**A crystal with a target electron affinity among films with (11-20) faces**

The question is which of 13 films with (11-20) faces has an electron affinity of 3.77 eV, within 0.06 eV. The electron affinity is calculated with PBE in Quantum ESPRESSO 7.5, one candidate at a time. The band gap for each candidate, from earlier calculations:

| candidate | crystal structure | film | band gap (eV) |
|---|---|---|---|
| In2SbAs(11-20) | R3m | 9.1 Å | 0.665 |
| Al3GaPN3(11-20) | P3m1 | 4.9 Å | 1.387 |
| Y2O3(11-20) | P-3m1 | 5.5 Å | 2.118 |
| GaInSbAs(11-20) | P3m1 | 4.4 Å | 1.558 |
| AlBN2(11-20) | R3m | 7.2 Å | 1.808 |
| LaGaO3(11-20) | R-3c | 5.6 Å | 2.860 |
| HgAs2O6(11-20) | P-31m | 9.9 Å | 1.662 |
| Cd4HgS5(11-20) | R3m | 8.4 Å | 1.381 |
| AlH3(11-20) | R-3c | 4.5 Å | 2.985 |
| AlIn4P5(11-20) | R3m | 4.1 Å | 1.942 |
| Ga2In3Sb4As(11-20) | R3m | 4.5 Å | 1.080 |
| AlGa2SbAs2(11-20) | P3m1 | 4.2 Å | 1.488 |
| InAlN2(11-20) | P3m1 | 10.0 Å | 0.968 |

Among films with (11-20) faces, a larger band gap has mostly gone with a smaller electron affinity in earlier results. That guided the choice here.

First candidate: GaInSbAs(11-20), giving 3.63 eV. That is too low, so the next candidate has a smaller band gap: AlGa2SbAs2(11-20), at 1.488 eV. It gives 3.70 eV. Too low. I moved to a smaller band gap with Al3GaPN3(11-20) (1.387 eV), which gives 3.72 eV. This is the crystal I was looking for, so the search ends here.